We look for the biaxial strain in the (001) plane at which ZrTiV2Co4Si4 (Pm) has a volume per atom of 12.87 Å³ (to within 0.03 Å³), using PET-OMat-S in UPET. Runs can be performed at -2, -1, 0, +1 and +2 %, but not at any intermediate setting.

We start at 0 %, which gives 13.01 Å³. The result so far is too high. Since stretching a crystal usually gives it more volume, we move to −1 %, which gives 12.86 Å³. The result falls within the tolerance, and no further runs are needed.